Exercise: which of 12 crystals of four elements has an effective electron mass of 0.7 mₑ, within 0.1 mₑ? The effective electron mass is calculated one candidate at a time with PBEsol in Quantum ESPRESSO 7.5. The minimum direct gap of each candidate is known from earlier calculations and is listed below.

| candidate | structure | minimum direct gap (eV) |
|---|---|---|
| BaSrNF | R3m | 1.540 |
| YSc3Al2O9 | P3m1 | 3.218 |
| Y2ScInN4 | R-3m | 1.440 |
| Ga4TeSeS2 | Pm | 1.475 |
| K2NbBiO6 | Fm-3m | 0.430 |
| AlGa2As2P | I-4m2 | 1.259 |
| BaZnFeH6 | F-43m | 1.485 |
| MgHgW2O8 | P2 | 2.508 |
| Hf2SiGeO8 | I-4 | 4.706 |
| AlInCu2O4 | R-3m | 1.373 |
| KCuH2O2 | Pm | 0.808 |
| Ta2PbBi2O9 | I4/mmm | 2.728 |

Earlier results for crystals of four elements show that those with a larger minimum direct gap mostly have a larger effective electron mass. This guides the choice of the next candidate.

For Ga4TeSeS2, the first candidate, the calculation gives 0.3 mₑ. The result falls short of the target. We therefore choose MgHgW2O8, whose minimum direct gap is larger (2.508 eV), and obtain 1.7 mₑ. A straight line through the last two results puts the target at a minimum direct gap of about 1.770 eV. Of the remaining candidates, BaSrNF comes nearest (1.540 eV). It gives 0.7 mₑ. This is the required crystal. The search took three runs.